Our aim was to identify, among 9 crystals of space group Pmmm, a crystal with a longitudinal speed of sound of 6.527 km/s to within 0.050 km/s. Each candidate's longitudinal speed of sound was calculated in turn with PET-OMat-S in UPET 0.3.1. Earlier calculations have already given the mean nearest-neighbour distance for every candidate, and these values are collected in the following table.

\begin{tabular}{lr}
\hline
candidate & mean nearest-neighbour distance (Å) \\
\hline
MnCuPd2 & 2.6582 \\
NiCuAgSn & 2.6895 \\
Ti2ZnSn & 2.8263 \\
Fe3Ni4Pt & 2.5212 \\
Mn2HgSn & 2.8903 \\
LiLaGeP2 & 2.6235 \\
CoCuAgPt & 2.6406 \\
TaVO4 & 1.9918 \\
TiZnNi2 & 2.5558 \\
\hline
\end{tabular}

Among crystals of space group Pmmm, a larger mean nearest-neighbour distance has generally gone together with a lower longitudinal speed of sound in earlier results, so the search was steered accordingly.

Our starting point was Fe3Ni4Pt, for which the calculation gave 5.206 km/s. That was lower than wanted, so the search continued with TaVO4, which has a smaller mean nearest-neighbour distance at 1.9918 Å. Its result was 6.538 km/s. The search therefore stopped with this crystal as the one being looked for.